Task: pick out, from 11 crystals that contain lead, one with a volume per atom of 20.18 Å³ (within 0.60 Å³). The volume per atom comes from PET-MAD-S 1.6 runs in UPET, one crystal per run. The table below gives the known mean atomic mass of each candidate.

| candidate | mean atomic mass (u) |
|---|---|
| GePb2Se3 (P3m1) | 120.7 |
| SnPbTe2 (R3m) | 145.3 |
| CdPb2SeS2 (P3m1) | 111.7 |
| HfPbO4 (I4_1md) | 74.9 |
| Sr3PbO (Pm-3m) | 97.2 |
| GeSnPb4 (P3m1) | 170.0 |
| Rb2Pb2H5Br (P4/mmm) | 67.0 |
| SnPbO2 (Imma) | 89.5 |
| La3PbC (Pm-3m) | 127.2 |
| Cd2PbP2 (P-4m2) | 98.8 |
| HgPbS2 (R-3m) | 118.0 |

We use a rule from earlier results for crystals that contain lead. A higher mean atomic mass usually comes with a larger volume per atom. This guides the choice. CdPb2SeS2 comes first. Its volume per atom is 25.32 Å³. A lower mean atomic mass should bring the value down. So we try SnPbO2, at 89.5 u. The result is 20.04 Å³. This is the crystal we were looking for.